We wanted to find the thickness of a film with (110) faces at which the band gap of SiSe2 (I-42d) came to 2.282 eV, within 0.008 eV, and answered this with r2SCAN calculations in GPAW. We took the crystal structures as previously relaxed with PBE. Runs could be carried out only at 6, 8, 10 and 12.1 Å, so the search was restricted to these settings.

At 6 Å, the first calculation gave 2.111 eV. With the first run at the end of the available range and its result too low, every remaining candidate lay on one side. We took 8 Å next and obtained 2.151 eV. Since the last step had not gone far enough, we continued to 10 Å, which gave 2.245 eV. The direction was right, though the step was too small. A run at 12.1 Å, further along, gave 2.281 eV. This was within the tolerance of the target, and the search ended after four runs.